We wish to know the number of layers at which the band gap of SnO (P4/nmm) comes to 3.078 eV, give or take 0.100 eV. Calculations with rev-vdW-DF2, carried out in VASP 6.6.1, will settle the question. The settings at which a run can be made are 1, 2, 3 and 4 layers, and none besides.

The opening run is made at 4 layers, and it returns 0.497 eV. With the first run made at a limit of the range and its value too low, settings on only one side are left for consideration. 3 layers is selected next. The result is 0.721 eV.

We moved in the right direction but fell short, and the next run is therefore at 1 layer. It yields 3.029 eV. This is within the tolerance, so the search stops here.